**How I found the biaxial strain in the (001) plane for a chosen band gap in InP (zinc blende)**

The question is at which biaxial strain in the (001) plane the band gap of InP (zinc blende) reaches 0.232 eV, within 0.006 eV. I answered it with PBEsol calculations in GPAW. Before these calculations, the geometries had already been relaxed with PBE. Keep in mind that I can only compute at -0.5, 0, +0.5 and +1 %.

My first run was at 0 %, which gives 0.343 eV.

This is above the target, but one run isn't enough to know where to go, so the second run was at -0.5 %, giving 0.352 eV.

The change moved away from the target, so the next run was at +0.5 %, in the other direction, which gives 0.287 eV.

A straight line through the last two runs reaches the target at about +1.35 %. The nearest setting I can use is +1 %, which gives 0.231 eV.

That falls inside the tolerance, and the search took four runs in total.